The search looks among 11 crystals of four elements for one with a band gap of 1.364 eV, within 0.200 eV. Each candidate is calculated in turn with PBE0 in VASP 6.6.1. The crystal structures had been relaxed with PBEsol before these calculations. The table lists the candidates with their known mean atomic mass.

```
candidate    structure  mean atomic mass (u)
Cd4TeSeS2         P3m1                    90
Zr2NiPtGe2       P-4m2                    97
Ca2HfSnO6         I4/m                    47
Y2ScAlN4          Cmmm                    38
MgHg3Se2S2         R3m                   106
Cs2ScAsSe        P-6m2                    93
KScTi2O6         I-42m                    28
Sr2ZrTiO6       P4/mcc                    41
Na2MgSeS    I2_12_12_1                    36
Li6IBrCl4         Cmmm                    33
CaTi2PbO6       P4/mmm                    44
```

Earlier results for crystals of four elements suggest a rule. A higher mean atomic mass mostly comes with a smaller band gap. Candidates were chosen with this in mind.

The search starts with Li6IBrCl4. The result is 7.031 eV.

This is too high. A crystal with a higher mean atomic mass is next. This is MgHg3Se2S2, with a mean atomic mass of 106 u. It gives 1.096 eV.

A straight line through the two latest results points to a mean atomic mass near 103 u. Zr2NiPtGe2 has a mean atomic mass of 97 u, the closest among those left. The result is 1.448 eV.

This is the crystal that was looked for. No further crystals were checked.